This page tracks a search: what biaxial strain in the (0001) plane brings the mean nearest-neighbour distance of AlGaSbAs (P3m1) to 2.528 Å, to within 0.002 Å? The calculations use PET-OMAD-S in UPET. The workflow accepts only -2, -1, 0, +1 and +2 % as settings, so the answer has to come from this list.

The first run, at -1 %, gives 2.498 Å. The current value is too low. Physics tells us that stretching a crystal usually moves its atoms apart. On that basis we pick 0 % next and get 2.508 Å.

A straight line through the last two runs reaches the target at about +2.0 %. The nearest available setting is +2 %, which gives 2.528 Å. This meets the target of 2.528 Å within the tolerance, which ends the search after three runs.